At which share of Ge replaced by Ga does the lattice parameter a of Si7Ge4C (Cm) come to 14.130 Å, within 0.005 Å? Calculations with PET-OMat-S, carried out in UPET, are used to answer this. Runs are possible at 0, 8.33, 12.5 and 25 %, and at no intermediate or other setting.

At 0 %, the first calculation yields 14.117 Å.

The first run, at the extreme setting, gave a value that was too low, which leaves only one direction open. The run at 12.5 % comes next and yields 14.163 Å.

The runs at 0 % and 12.5 % lie on either side of the target. The next run, at 8.33 %, gives 14.142 Å.

The target of 14.130 Å lies between the results for 0 % and 8.33 %, which are neighbouring settings, but neither result is within the tolerance. The closer of the two is 8.33 %, with 14.142 Å. A straight line between the two results reaches the target at about 4.3 %.